# Crystals of space group P4mm screened by formation energy

Question: which of the 10 crystals of space group P4mm has a formation energy of -2.8980 eV/atom, within 0.1000 eV/atom? The formation energy is calculated with PBE in the unnamed plane-wave code, one candidate at a time. The mean nearest-neighbour distance of each candidate is known from earlier calculations:

```
candidate  mean nearest-neighbour distance (Å)
FeCoNiPt                                 2.480
ScHf3Al12                                2.837
ZnCd2SnO4                                2.158
TaNbP2O10                                1.611
Cd2CuSnO4                                2.125
KSc2TaO6                                 2.079
ScZr3Al12                                2.846
Hf2Si2PBr                                2.663
InBiO2                                   2.281
Cu3Sn2Bi3                                2.973
```

The choice is guided by earlier results for crystals of space group P4mm, in which those with a larger mean nearest-neighbour distance mostly also have a higher formation energy.

Run 1, ScZr3Al12: -0.4765 eV/atom. Above the target, so the choice moves to a smaller mean nearest-neighbour distance. KSc2TaO6 (2.079 Å) gives -2.8467 eV/atom. This meets the target of -2.8980 eV/atom, so the search ends with this crystal.